Candidates: 11 crystals that contain aluminium. Target Young's modulus 48.95 GPa ± 8.00 GPa. One calculation per candidate, PET-OMat-S, UPET.

From earlier calculations, volume per atom is already available for each candidate:

```
candidate   structure  volume per atom (Å³)
AlGaIn2As4       Pmm2                 26.53
Al5Ni2           R-3m                 14.18
Zn2AlCo3       I4/mmm                 11.80
AlInSbAs         P3m1                 29.73
YAl3NiPd     P6_3/mmc                 16.87
Al2GaInN4       P-42m                 12.14
SrAl2Ga2         C2/m                 22.08
YAlN2          P4/mmm                 12.22
Al4Co3             Cm                 13.04
AlAgHg2S4       I-42m                 24.20
Mg3Al3Cd           Cm                 19.88
```

Guide for the search: in earlier results for crystals that contain aluminium, Young's modulus mostly falls as volume per atom rises, a larger volume per atom going with a lower Young's modulus.

1. Began with SrAl2Ga2, which gives 63.85 GPa.
2. Too high, so the search moves to a larger volume per atom. AlAgHg2S4, with 24.20 Å³, gives 49.60 GPa.

This is the crystal sought. Search closed.